### Searching among crystals that contain bismuth for a wanted density

The task is to find, among 10 crystals that contain bismuth, a crystal with a density of 6.1 g/cm³, give or take 0.1 g/cm³. Calculations with MACE-MPA-0, carried out in MACE 0.3.16, are made for one candidate after another. Below, the candidates are listed together with their mean atomic mass, which is already known.

| candidate | mean atomic mass (u) |
|---|---|
| DyBi (rock salt) | 186 |
| KLaNbBiO6 (F-43m) | 58 |
| KTi2BiO6 (Fm-3m) | 44 |
| AuBi4 (P4/nbm) | 207 |
| BiO2 (I4_1/amd) | 80 |
| ScNiBi (half-Heusler) | 104 |
| Bi4TeSO4 (P4/mmm) | 106 |
| GaAg2BiS4 (I-42m) | 78 |
| ScBi3O6 (P-3m1) | 77 |
| NaBiO3 (R3c) | 56 |

Earlier results for crystals that contain bismuth show that those with a higher mean atomic mass mostly have a higher density as well. This trend guides the choice of which candidate to try next.

For the first candidate, NaBiO3, the density is found to be 6.7 g/cm³. Since the value lies above the target, we turn to a crystal with a lower mean atomic mass, namely KTi2BiO6 with 44 u, and obtain 6.1 g/cm³. With that, the search is over, since this crystal matches the target within the tolerance after two runs.